### Finding the share of O replaced by S that gives Na2O (antifluorite) a chosen lattice parameter a

We want the lattice parameter a of Na2O (antifluorite) to come to 6.2930 Å, give or take 0.0500 Å, by changing the share of O replaced by S. Each run is a calculation with PBEsol in VASP 6.6.1. Only the following settings are available for runs: 0, 25, 75 and 100 %.

We begin at 25 % and obtain 5.7996 Å. The first value lies below the target. To learn which way to move, we add a run at 0 %, giving 5.5293 Å. The linear estimate from the last two runs is about 71 %. The nearest setting we can use is 75 %, and it yields 6.2798 Å. This result is close enough to the target of 6.2930 Å, and we stop here after three runs.

The runs discussed so far are summarised below, in the sequence in which they were performed.

```
share replaced (%),a (Å)
25,5.7996
0,5.5293
75,6.2798
```